The target is a lattice parameter a of 8.2511 Å ± 0.0040 Å for Ba2ZrSnO6 (Fm-3m). The pressure is varied, and each setting is evaluated with r2SCAN+rVV10 in the unnamed plane-wave code. The runs are restricted to the settings 0, 1.5, 3 and 4.5 GPa.

The search was started at 0 GPa, where a value of 8.3069 Å was obtained.

As the result is too high and pressure usually shortens the lattice parameters, the search was moved accordingly. With 3 GPa, 8.2592 Å was obtained.

The step was too small. A run further along, at 4.5 GPa, resulted in 8.2368 Å.

It was found that 8.2511 Å falls between the results for 3 GPa and 4.5 GPa, which are neighbouring settings, while neither result is within the tolerance. The search was therefore ended without a match. 3 GPa is the closest, at 8.2592 Å. A linear estimate places the target at about 3.5 GPa.